## The volume per atom of TaNbN (Cm) as a function of strain along [100] under uniaxial stress

At what strain along [100] under uniaxial stress would the volume per atom of TaNbN (Cm) reach 13.40 Å³, within 0.01 Å³? Calculations with r2SCAN in VASP were used to find out. Only a fixed set of settings was available for the simulations: -0.8, 0, +0.8 and +1.6 %.

Starting at −0.8 %, the calculation returned 13.35 Å³. With the current value too low, the search drew on a basic fact: stretching a crystal usually gives it more volume. Following it, the next run was made at 0 % and gave 13.39 Å³. With that, the target of 13.40 Å³ was met, and the search stopped.